We want the pressure at which PbS (rock salt) has a volume per atom of 25.12 Å³. A deviation of up to 0.10 Å³ is acceptable. The calculations use PET-OMAD-S in UPET. Only the settings 0, 1.5, 3 and 6 GPa are open to us.

The starting point is 3 GPa. There the value is 24.45 Å³. So far the value is too low. We know that pressure lowers the volume per atom. The search therefore moves to 1.5 GPa. The result is 25.05 Å³. This meets the target within the tolerance. The search took two runs.